The question was at which biaxial strain in the (0001) plane the minimum optical phonon frequency of HfS2 (CdI2 type) would come to 153.2 cm⁻¹, with a tolerance of 0.5 cm⁻¹. Calculations with PBE+D3(BJ) in VASP were used to answer it. The available settings were -1.5, 0, +1.5 and +3 %, and no runs were made at other values.

A first run was made at 0 %. It gave 152.0 cm⁻¹.

Because the value was too low and one run could not tell the direction, the next run was placed at +1.5 %. It gave 148.1 cm⁻¹.

The result moved further from the target, so the search switched direction to −1.5 %, giving 153.5 cm⁻¹.

That result was close enough to 153.2 cm⁻¹, so the search stopped after three runs.

Interpolating between the runs, exactly 153.2 cm⁻¹ would have been reached at about −1.20 %.

Below, the runs are listed in the order they were made.

| strain (%) | min. optical phonon at Γ (cm⁻¹) |
|---|---|
| 0 | 152.0 |
| 1.5 | 148.1 |
| −1.5 | 153.5 |